The question is simple: for which strain along [0001] under uniaxial stress does the volume per atom of HfTi3N4 (R-3m) come to 9.794 Å³, within a margin of 0.007 Å³? Calculations with PBEsol in VASP 6.6.1 supply the answer. The choice is limited, as the calculations can be carried out only at -1, 0, +1 and +2 %.

At 0 %, the starting point, the result is 9.839 Å³.

Because stretching a crystal usually gives it more volume, a value that is too high points towards -1 %. Running that setting yields 9.796 Å³. That is within the tolerance, so the search stops here.